### Finding the share of Al replaced by In that gives Al6SbAs3P2 (Cm) a chosen band gap

At which share of Al replaced by In does the band gap of Al6SbAs3P2 (Cm) reach 1.18 eV, within 0.07 eV? This section answers the question with PBEsol calculations in VASP 6.6.1. For the structure relaxation, r2SCAN was used, which is not the method behind the values shown here. Keep in mind that the settings are fixed in advance. Only 0, 16.7, 66.7 and 100 % can be used.

The first run, at 66.7 %, gives 0.27 eV. This is too low, and a single run does not show which way to go. So a second run is made at 0 %. It gives 1.37 eV.

Following a straight line through the last two points, the target should lie near 12 %. So the next run is at 16.7 %, the closest setting, and gives 1.19 eV. This meets the tolerance, and the search finishes.